**Searching among crystals that contain fluorine for a chosen volume per atom**

To find which of 8 crystals that contain fluorine reaches a volume per atom of 10.8 Å³ within 0.5 Å³, candidates are calculated in turn with PBEsol in VASP 6.6.1.

The mean atomic mass is already known for each candidate and is listed in the following table.

```
candidate         mean atomic mass (u)
Cs2TlF3 (P-6m2)                   87.9
OF2 (fluorite)                    18.0
Rb2MoF6 (Fm-3m)                   42.3
LiF (Immm)                        13.0
EuCuTeF (P4/nmm)                  90.5
H4NF (I4/mmm)                      6.2
LiF (wurtzite)                    13.0
Rb2InBiF6 (I4/m)                  60.9
```

Earlier results for crystals that contain fluorine show that those with a higher mean atomic mass mostly have a larger volume per atom. This trend guides the choice of the next candidate.

The search starts with H4NF. Its calculated volume per atom is 4.7 Å³. Since the last result is too low, Rb2MoF6 is chosen next for its higher mean atomic mass of 42.3 u. The calculation gives 17.8 Å³. A straight line through the last two results puts the target at a mean atomic mass of about 23.0 u. Of the candidates left, OF2 (18.0 u) comes nearest, and it gave 9.6 Å³. After three runs, the search ends without a match. The results so far, taken together with the rule that guided the search, indicate that the wanted crystal should have a mean atomic mass between 18.0 u and 42.3 u. None of the untried candidates falls in that range, however. The closest result was that of OF2, at 9.6 Å³.